## Choice of the strain along [11-20] under uniaxial stress for a given density of states near the Fermi level of VBiS4 (P-6m2)

The aim is to find the strain along [11-20] under uniaxial stress at which VBiS4 (P-6m2) has a density of states near the Fermi level of 0.86 states/eV per atom, to within 0.01 states/eV per atom. Calculations use LDA in SIESTA. The geometries used here come from a prior PBE+D3(BJ) relaxation. Calculations can be done at 0, +0.8, +1.6 and +2.4 % only.

The first run, at +0.8 %, gives 0.79 states/eV per atom. This is too low. One run does not show which way to go, so a second run is made at +1.6 %. It gives 0.82 states/eV per atom. A straight line through the last two runs reaches the target at about +2.67 %. The nearest available setting is +2.4 %. It gives 0.86 states/eV per atom. This is within the tolerance, so the search ends.